# Finding the biaxial strain in the (0001) plane at which Al3P2N (P3m1) reaches a target mean nearest-neighbour distance

Using LDA in GPAW, I look for the biaxial strain in the (0001) plane at which Al3P2N (P3m1) reaches a mean nearest-neighbour distance of 2.1250 Å, within 0.0020 Å. I can run calculations only at the following settings: -3, -1.5, 0, +1.5 and +3 %.

The first run, at 0 %, gives 2.1177 Å.

So far the result is too low. Because stretching a crystal usually moves its atoms apart, the next run used +1.5 %. It gives 2.1294 Å.

The search ends without a match. Results for 0 % and +1.5 %, adjacent settings, fall on either side of 2.1250 Å, and both are outside the tolerance. +1.5 % comes closest at 2.1294 Å. Interpolating linearly between them, I estimate the target setting at about +0.9 %.